The task is to pick from 15 crystals that contain nickel the one whose band gap comes within 0.200 eV of 1.188 eV. Calculations with PBE0 in VASP are run for one candidate at a time. Before these calculations, the structures were relaxed with PBEsol, a different method. The table below gives the mean atomic mass of each candidate, which is known in advance.

| candidate | structure | mean atomic mass (u) |
|---|---|---|
| TiNiGe | half-Heusler | 59.7 |
| Hf2NiPtGe2 | P-4m2 | 126.0 |
| Ti4Ni4SiGe3 | P-43m | 56.0 |
| LuNiBi | half-Heusler | 147.5 |
| HfNiGe | half-Heusler | 103.3 |
| Ti4Ni4Si3Ge | P-43m | 48.6 |
| Zr2NiPtGe2 | P-4m2 | 96.9 |
| Zr2Hf4Ni3Pt3Ge6 | Pmm2 | 116.3 |
| LuNiP | half-Heusler | 88.2 |
| HfNiSi | half-Heusler | 88.4 |
| NiO | P4_2/mmc | 37.3 |
| TiNiSn | half-Heusler | 75.1 |
| Cs2NiF6 | Fm-3m | 48.7 |
| Ni3SO6 | R3 | 30.4 |
| NiF2 | P4_2/mnm | 32.2 |

For crystals that contain nickel, earlier results indicate that mean atomic mass and band gap mostly run against each other. A higher mean atomic mass tends to mean a smaller value of band gap, and we let this steer the search. For Zr2NiPtGe2, our first candidate, the result is 1.448 eV. The value lies above the target, so the next candidate should have a higher mean atomic mass. We take HfNiGe, with 103.3 u, and obtain 1.406 eV. This is too high, so we turn to a crystal with a higher mean atomic mass: Zr2Hf4Ni3Pt3Ge6, whose mean atomic mass is 116.3 u. It gives 1.323 eV. This crystal is therefore the one we were looking for.